For Nb2O5 (Pmmn) we are looking for the biaxial strain in the (010) plane that gives a volume per atom of 13.92 Å³, with a tolerance of 0.02 Å³. The calculations use LDA in VASP. The settings we can run are 0, +0.75, +1.5 and +2.25 %, and those are the only ones available to us.

Starting at 0 %, we get 13.57 Å³. Here the physics tells us where to go: stretching a crystal usually gives it more volume. Our value is too low, so we step to +0.75 % and get 13.69 Å³. A straight line through the two most recent points crosses the target at about +2.19 %. Running at the nearest setting, +2.25 %, gives 13.93 Å³. That is within the tolerance of the target, so the search ends here.

For reference, the table collects all of those runs in sequence.

```
strain (%)	volume per atom (Å³)
0	13.57
0.75	13.69
2.25	13.93
```